# Which of the crystals of space group Imm2 comes closest to a target minimum optical phonon frequency?

Problem: among 16 crystals of space group Imm2, find one with a minimum optical phonon frequency within 10.0 cm⁻¹ of 134.1 cm⁻¹. Method: PBEsol, in VASP, calculating one candidate after another.

Earlier calculations give the bulk modulus of each candidate, listed in the table below.

```
candidate    bulk modulus (GPa)
Ta2AsP                   205.09
Hg3TeSeS                  50.11
TaVN2                    355.95
GaIn4Sb5                  44.11
GaInBN3                  206.11
AlCuPt                   187.80
Al2Ga2InSb5               50.52
MgCd4Se4S                 53.26
CuSi2P3                  104.77
TaNbBi2                  125.01
Al2GaSbAs2                64.56
AgSi2P3                   94.89
Cd4HgTe5                  40.79
ZnCd2Te3                  44.28
Ga2In3AsP4                70.08
VMoN2                    371.62
```

For crystals of space group Imm2, earlier results suggest that the minimum optical phonon frequency tends to be higher when the bulk modulus is higher. We let this guide the search.

Starting with MgCd4Se4S, we find a minimum optical phonon frequency of 34.9 cm⁻¹. The result is below the target. The next candidate should have a higher bulk modulus, so we take Ta2AsP (205.09 GPa) and obtain 131.0 cm⁻¹. This crystal meets the requirement, and we stop here after two runs.